## Setting the minimum direct gap of AlP (zinc blende) through the shear strain between [110] and [001]

I looked for the shear strain between [110] and [001] at which the minimum direct gap of AlP (zinc blende) reaches 3.19 eV, within 0.01 eV, by calculating it with PW91 in FLEUR MaX-R8.1. All calculations used structures that had previously been relaxed with LDA. Only 0, +1.12, +2.25 and +3.38 % can be used as settings.

Starting at 0 %, I obtain 3.41 eV. First run: an extreme setting, and the value is too high. There is nothing further out in that direction, so the search moves the other way. +2.25 % gives 3.28 eV.

A linear estimate from the last two points gives about +3.8 %, so I chose the nearest available setting, +3.38 %. This yields 3.19 eV. The value is within the tolerance, so the search was complete after three runs.